AlP (zinc blende): finding the thickness of a film with (110) faces that gives the wanted mean nearest-neighbour distance

Our target is a mean nearest-neighbour distance of 2.3096 Å for AlP (zinc blende), within 0.0010 Å. We vary the thickness of a film with (110) faces and calculate each setting with MACE-MPA-0+D3(BJ) in MACE. We restrict the search to 5.8, 9.7, 13.6 and 17.4 Å, since the setup allows runs at these settings only.

Our first run uses 17.4 Å and returns 2.3369 Å. At the outermost setting the first run gives a value that is too high. The remaining candidates all lie on one side, and the next run, with 9.7 Å, gives 2.3234 Å. The direction is right and the step too small. We go on to 5.8 Å and get 2.3100 Å. The result matches 2.3096 Å within the tolerance, and the search stops after three runs.